Using optB86b-vdW in VASP 6.6.1, the maximum zone-centre phonon frequency without LO shift was computed candidate by candidate to find, among 9 crystals that contain titanium, one at 408 cm⁻¹ within 10 cm⁻¹. The volume per atom of each candidate, known from earlier calculations, is listed below.

```json
[
  {"candidate": "TiS2 (rutile)", "volume per atom (Å³)": 19.4},
  {"candidate": "TiAs (NiAs type)", "volume per atom (Å³)": 17.5},
  {"candidate": "TiN (rock salt)", "volume per atom (Å³)": 9.5},
  {"candidate": "TiC (rock salt)", "volume per atom (Å³)": 10.1},
  {"candidate": "TiSi (Cmmm)", "volume per atom (Å³)": 14.4},
  {"candidate": "TiO2 (rutile)", "volume per atom (Å³)": 10.5},
  {"candidate": "TiSnS4 (P-3m1)", "volume per atom (Å³)": 21.0},
  {"candidate": "TiAl (WC type)", "volume per atom (Å³)": 16.4},
  {"candidate": "TiO2 (I4_1/amd)", "volume per atom (Å³)": 11.5}
]
```

Previous results on crystals that contain titanium showed the volume per atom and the maximum zone-centre phonon frequency without LO shift mostly moving in opposite directions, those with a larger volume per atom having a lower maximum zone-centre phonon frequency without LO shift. This guided the search.

The calculation for TiSnS4, the first candidate, yielded 366 cm⁻¹. As the result was too low, TiS2 followed, with a smaller volume per atom of 19.4 Å³. It gave 401 cm⁻¹. This crystal was therefore identified as the one sought, and the search ended after two runs.